Among 12 crystals that contain barium, we look for one with a volume per atom of 35.52 Å³, to within 1.00 Å³. Candidates are calculated one after another with PBEsol in VASP 6.6.1.

The table below gives the known mean atomic mass of each candidate.

```
candidate           mean atomic mass (u)
BaLiBi (P6_3/mmc)                 117.75
BaSrPb2O6 (Imm2)                   73.53
BaZrCo2O6 (P4/mmm)                 44.24
BaSrHfTiO6 (P4mm)                  54.73
BaNaCeSbO6 (F-43m)                 51.82
BaCa (CsCl type)                   88.70
Ba2ZrS4 (I4/mmm)                   70.59
BaPd5 (P6/mmm)                    111.57
BaZr2PbO6 (I4mm)                   62.30
Ba4BiPSe (I4mm)                   124.03
BaAl4 (I4/mmm)                     49.05
Ba2ZrTiO6 (P4/mmm)                 50.97
```

Earlier results for crystals that contain barium show that those with a higher mean atomic mass mostly have a larger volume per atom. This guides the choice of the next candidate. For BaCa, the first candidate, the calculated volume per atom is 49.49 Å³. Too high. Next is a crystal with a lower mean atomic mass, namely BaZrCo2O6 (44.24 u), which gives 10.36 Å³. Fitting a straight line to the last two results gives a mean atomic mass of roughly 72.83 u. Of those left, BaSrPb2O6 (73.53 u) is nearest, and its value is 15.34 Å³. After three runs, the search stops here. The rule and the results so far place the mean atomic mass of the wanted crystal between 73.53 u and 88.70 u. No untried candidate has a mean atomic mass in that range. The closest value came from BaCa, with 49.49 Å³.